### Finding a wanted mean nearest-neighbour distance among crystals of space group Pm

Here we go through 12 crystals of space group Pm, calculating the mean nearest-neighbour distance of one at a time with PBEsol in VASP 6.6.1, until one reaches 2.09 Å within 0.03 Å.

Each candidate's mean atomic mass is available in advance, as listed below.

\begin{tabular}{lr}
\hline
candidate & mean atomic mass (u) \\
\hline
Ga2PN & 46 \\
ZnGeTe3 & 104 \\
TaNb2W5C6 & 97 \\
Mg3CdTe2Se2 & 75 \\
ZrTa2NbSi3Ge & 88 \\
Ta2NbAs2P & 106 \\
Y2GaBSb4 & 93 \\
TiAl3N4 & 23 \\
Ni2AuPtSi4 & 78 \\
RbNaH2O2 & 24 \\
NbPt4W6Mo & 173 \\
NiIrSi2 & 77 \\
\hline
\end{tabular}

Earlier work on crystals of space group Pm shows that their mean nearest-neighbour distances mostly grow with their mean atomic masses, so the mean atomic mass of a candidate is a fair guide to its mean nearest-neighbour distance.

1. First we calculate TaNb2W5C6 and obtain 2.15 Å.
2. Since the value is too high, we move to ZrTa2NbSi3Ge, which has a lower mean atomic mass (88 u). The result is 2.60 Å.
3. With ZrTa2NbSi3Ge, we moved away from the target, which the rule of thumb did not predict. The mean atomic mass alone does not decide the outcome. The search continues. We need a lower value, so we choose RbNaH2O2 with its lower mean atomic mass of 24 u. It gives 1.48 Å.
4. A linear estimate from the last two results places the target near a mean atomic mass of 59 u. The closest remaining candidate is Ga2PN, with 46 u. It gives 2.08 Å.

The search ends here, since this crystal is the one sought.